A target elastic constant C13 among crystals of space group P-3m1 that contain palladium

One at a time, 11 crystals of space group P-3m1 that contain palladium are calculated with MACE-MPA-0 in MACE 0.3.16 until one has an elastic constant C13 of 114.8 GPa, within 3.0 GPa.

The mean nearest-neighbour distance of every candidate is already known from earlier calculations. The values are these.

| candidate | mean nearest-neighbour distance (Å) |
|---|---|
| CuPdSn2 | 2.6953 |
| CoCuPd | 2.5990 |
| FeCoPd | 2.5743 |
| Cr2PdRuP4 | 2.3274 |
| Au3PdSn4 | 2.8133 |
| CoCu2Pd3Sn6 | 2.6574 |
| Au2PdSn3 | 2.8034 |
| Co2PdSi6 | 2.3115 |
| PdPtTe2 | 2.8288 |
| NiPdBi2 | 2.7487 |
| AlPd2Si2 | 2.4563 |

Earlier results suggest a rule for crystals of space group P-3m1 that contain palladium. Those with a larger mean nearest-neighbour distance mostly show a lower elastic constant C13, and the next candidate is picked accordingly.

1. The first candidate is Cr2PdRuP4, with an elastic constant C13 of 139.2 GPa.
2. Above the target, so the search moves to a larger mean nearest-neighbour distance. FeCoPd, with 2.5743 Å, gives 93.5 GPa.
3. Joining the last two points with a straight line gives a mean nearest-neighbour distance near 2.4592 Å. AlPd2Si2, with 2.4563 Å, is nearest among the rest and gives 108.8 GPa.

The search ended without a match. The results so far and the rule guiding the search put the mean nearest-neighbour distance of the wanted crystal between 2.3274 Å and 2.4563 Å. No untried candidate falls in that range. The closest result was that of AlPd2Si2, at 108.8 GPa.